**Finding the pressure that gives AlGa3Sb4 (P3m1) the wanted band gap**

We look for the pressure at which AlGa3Sb4 (P3m1) has a band gap of 0.31 eV, within 0.02 eV, and run PBE+D3(BJ) calculations in GPAW to find it. A relaxation with PBE provides the crystal structures for these calculations. The workflow accepts only 0, 2, 4 and 6 GPa as settings, so the answer has to come from this list.

Starting at 0 GPa, we obtain 0.00 eV. Our first run sits at an extreme setting, and its value comes out too low. Only settings on one side remain, so we try 4 GPa next, which gives 0.28 eV.

Since the last step helps but is too small, we go on to 6 GPa and obtain 0.36 eV. Our runs at 4 GPa and 6 GPa enclose 0.31 eV, but both miss it by more than the tolerance, and no setting lies between them. We therefore report 4 GPa as the closest, with 0.28 eV. A linear estimate places 0.31 eV at about 4.8 GPa.